## Finding the strain along [010] under uniaxial stress that gives GeSe (Pnma) a chosen minimum direct gap

This search looks for the strain along [010] under uniaxial stress that gives GeSe (Pnma) a minimum direct gap of 0.697 eV, to within 0.010 eV. Each run is an LDA calculation in GPAW 26.7.0. Structure relaxation was done earlier, with r2SCAN+rVV10. The possible settings are -1.5, -0.75, 0, +0.75 and +1.5 %. Values between them were not calculated.

At 0 %, the first result is 0.760 eV.

The value is above the target. The direction is not yet known, so a second run follows at -1.5 %. The result is 0.657 eV.

By a linear estimate, the target lies at about -0.92 %. The run is made at -0.75 %, the nearest possible setting. It yields 0.699 eV.

The result lies within the tolerance. No further runs were needed.